## Pressure needed for a chosen density in Rh3Pb2Se2 (R-3m)

At what pressure does the density of Rh3Pb2Se2 (R-3m) reach 10.651 g/cm³, within 0.040 g/cm³? Calculations with SevenNet-0 in SevenNet 0.13.0 were used to find out. Bear in mind that we can only look at 0, 2, 4 and 8 GPa, since those are the settings for which runs can be done here.

At 8 GPa, the starting point, the result is 11.059 g/cm³. The value so far is too high. Since pressure raises the density, the next setting to try is 4 GPa, which gives 10.664 g/cm³. That meets the target within the tolerance, which ends the search after two runs.